## Finding the biaxial strain in the (001) plane that gave Ba3In2O6 (I4/mmm) a set band gap

Calculations with SCAN0 in VASP 6.6.1 were used to find the biaxial strain in the (001) plane that brought the band gap of Ba3In2O6 (I4/mmm) to 3.18 eV, within 0.01 eV. Before these runs, the structures had been relaxed using r2SCAN. We could run the calculations at -2.4, -1.6, -0.8 and 0 %, and at no other settings.

Started at 0 %. Result: 3.13 eV.

The first run had used a setting at one end of the range, and its result was too low. Only settings on one side were left, so −1.6 % came next. It gave 3.23 eV.

A linear estimate placed the target at about −0.80 %. The run was made at −0.8 % instead, as the nearest possible setting, and gave 3.18 eV.

The result lay within the tolerance, so the search stopped there.

The table below records every run, in the order in which it was carried out.

```
strain (%)	band gap (eV)
0	3.13
-1.6	3.23
-0.8	3.18
```